For LiH (rock salt), the biaxial strain in the (001) plane is sought at which the electronic permittivity equals 4.440 to within 0.006. The runs use PBE in ABINIT 10.8.3. Before these calculations, the structures were relaxed with PBEsol. Calculations can be done at -2, -1, 0, +1 and +2 % and at no other setting.

The first value, obtained at +2 %, is 4.365.

A value that is too low at the outermost setting leaves a single direction open. The search therefore continues with +1 % and obtains 4.396.

A straight line through the last two runs reaches the target at about -0.4 %. The nearest setting available is 0 %, which gives 4.427.

The last change went the right way without reaching the target. Continuing to -1 % gives 4.459.

The neighbouring settings -1 % and 0 % give results on either side of 4.440, but neither lies within the tolerance. The closer of the two is 0 %, with 4.427. A straight line between the two results reaches 4.440 at about -0.4 %.